Tuning the mean nearest-neighbour distance of SbTe3 (R3m) by pressure

At which pressure does the mean nearest-neighbour distance of SbTe3 (R3m) come to 3.036 Å, to within 0.004 Å? Calculations with PBEsol in GPAW are used to find out. Settings other than 0, 2, 4 and 8 GPa cannot be run.

A first calculation at 0 GPa yields 3.086 Å.

The last value is too high. Because pressure usually brings the atoms closer together, the search moves to 2 GPa. The result there is 3.057 Å.

A linear estimate from the last two points puts the target near 3.4 GPa. The run at 4 GPa, the closest available setting, gives 3.034 Å.

This is within the tolerance, and the search ends.